Find the thickness of a film with (010) faces for which the band gap of Cu2SiSeS2 (Imm2) equals 0.784 eV, within 0.010 eV. The calculations use mBEEF and run in VASP. Structure relaxation was done earlier, with HSE06. Only the following settings can be computed: 5.5, 11, 16.5 and 22 Å.

Start with 16.5 Å. The calculation returns 0.730 eV.

We are too low, but one run cannot show the way. The next run is at 5.5 Å. It gives 0.979 eV.

The target falls between the values at 5.5 Å and 16.5 Å. The next setting, 11 Å, lies between them. It gives 0.778 eV.

With 0.778 eV, the run at 11 Å meets the target. The search is over after three runs.